# Which share of Sc replaced by Lu gives GdScO3 (Pnma) the volume per atom we want?

The task is to find the share of Sc replaced by Lu at which GdScO3 (Pnma) has a volume per atom of 12.83 Å³, within 0.05 Å³. I use SevenNet-l3i5 in SevenNet 0.13.0 for the calculations. You can choose among 0, 25, 50, 75 and 100 %, since these are the settings at which runs can be done.

The first calculation is at 75 %. It gives 13.63 Å³.

This is too high, and one run does not tell me which way to go. So I make a second run at 25 %, which gives 13.08 Å³.

By a straight line through the two most recent points, the target lies at about 2 %. At 0 %, the closest setting I can use, I get 12.80 Å³.

That is within the tolerance, which ends the search.